Y2InN3 (P-3m1): finding the strain along [0001] under uniaxial stress that gives the wanted uniaxial stress

Here we look for a strain along [0001] under uniaxial stress that brings the uniaxial stress of Y2InN3 (P-3m1) to 2.71 GPa. The tolerance is 0.50 GPa. The runs use PBE in Quantum ESPRESSO 7.5. Pick from -2, -1, +1 and +2 %. Those are the only settings we can run.

First run: at -1 %, we get -2.75 GPa. With the value too low, we look to what we know: more stretching needs more tensile stress. This points to +2 %, which gives 5.52 GPa. From the last two runs, a linear estimate puts the target at about +1.0 %. We take +1 %, the closest available. It gives 2.74 GPa. Good, that is within the tolerance. No more runs are needed.